The aim is to find, among 14 crystals of space group P4/mmm that contain oxygen, one with an elastic constant C44 of 64.9 GPa, give or take 2.0 GPa. Candidates are calculated one by one with MACE-MPA-0 in MACE 0.3.16.

The table below shows each candidate's formation energy, as found in earlier calculations.

| candidate | formation energy (eV/atom) |
|---|---|
| Ba3TaSn2O9 | −2.60 |
| Ca2SnPbO6 | −1.91 |
| Ba2CeSnO6 | −2.82 |
| LaYAl2O6 | −3.40 |
| Ca2ZrTiO6 | −3.20 |
| Ba2NbAsO6 | −2.51 |
| Mg2ZrTiO6 | −2.58 |
| Zn2Cd2SO3 | −0.98 |
| La2ScInO6 | −2.93 |
| BaTiAl2O6 | −2.66 |
| Sr2ZrTiO6 | −3.31 |
| CsNaNb2O6 | −2.43 |
| La2ScAlO6 | −3.46 |
| Nb3SnPb2O9 | −2.04 |

Earlier results for crystals of space group P4/mmm that contain oxygen show that those with a higher formation energy mostly have a lower elastic constant C44, which helps guide the choice. Candidate one is La2ScAlO6, and it gives 96.2 GPa. Above target. Next is BaTiAl2O6, chosen for its higher formation energy (−2.66 eV/atom), and it gives 64.6 GPa. That matches 64.9 GPa closely enough, so this crystal is the one.